**Screening crystals of space group C2/m for a target band gap**

Question: which of 14 crystals of space group C2/m reaches a band gap of 1.09 eV, to within 0.10 eV? Candidates are run one after another with optPBE-vdW in VASP.

Earlier calculations have already provided the mean nearest-neighbour distance for all candidates. They are:

| candidate | mean nearest-neighbour distance (Å) |
|---|---|
| IrGe | 2.532 |
| ScIn2Cu3O6 | 1.942 |
| YCO | 1.923 |
| ZrO2 | 2.020 |
| Mg2TaN3 | 2.146 |
| ZnCd2C3N6 | 1.513 |
| CoGe | 2.403 |
| LaGaAu2O4 | 2.053 |
| LaAlAu2O4 | 2.022 |
| C11F7 | 1.346 |
| ZrSnO4 | 2.017 |
| SnO2 | 2.019 |
| YAl2Cu3O6 | 1.920 |
| LaInAu2O4 | 2.106 |

Earlier results for crystals of space group C2/m show that those with a larger mean nearest-neighbour distance mostly have a smaller band gap. This helps decide which candidate to try next.

The first candidate is ZrSnO4, with a band gap of 3.06 eV.

Too high. We move to a larger mean nearest-neighbour distance and try CoGe (2.403 Å), which gives 0.00 eV.

A linear estimate from the last two results points to a mean nearest-neighbour distance of about 2.266 Å. The closest remaining candidate is Mg2TaN3, at 2.146 Å, and it gives 1.19 eV.

That matches the target of 1.09 eV, so the search ends here.